This search concerned the pressure needed for Ta3NbRu4 (I4/mmm) to reach a change in volume per atom of -4.451 %, within 0.200 %. The change in volume per atom was calculated with PBE, using VASP. The calculations were restricted to the settings 4, 8, 12 and 16 GPa, and no other values were accessible.

The search began at 4 GPa, which gave -1.590 %. At the outermost setting the value was too high. This left the settings on one side only, and of these 12 GPa was taken next. It gave -4.405 %. This was within the tolerance, and the search ended there.